Adjustment of the pressure to reach a chosen volume per atom for RuSe2 (Pa-3)

The aim here is to find the pressure at which RuSe2 (Pa-3) has a volume per atom of 17.237 Å³, within 0.030 Å³, using PBEsol calculations in SIESTA 5.4.2. No intermediate settings are available, as runs are limited to 0, 1.5, 3, 4.5 and 6 GPa.

Starting at 0 GPa gives a value of 17.882 Å³.

At this point the result is too high. It is known that pressure lowers the volume per atom, so the search moves to 3 GPa, obtaining 17.545 Å³.

Drawing a straight line through the two most recent points suggests about 5.7 GPa. The closest setting that can be used is 6 GPa, yielding 17.239 Å³.

As this falls within the tolerance, the search is complete after three runs.